At which pressure does the lattice parameter a of LiGeBO4 (I-4) come to 4.4969 Å? The tolerance is 0.0050 Å. Runs are done with rev-vdW-DF2 in CP2K. Calculations can be done for 0, 1.5, 3 and 6 GPa and for no other settings.

First setting 0 GPa. The value comes out as 4.5282 Å.

Current value: too high. Since pressure usually shortens the lattice parameters, the search moves toward 1.5 GPa. The run at 1.5 GPa gives 4.5000 Å. This lies within the tolerance. The search ends.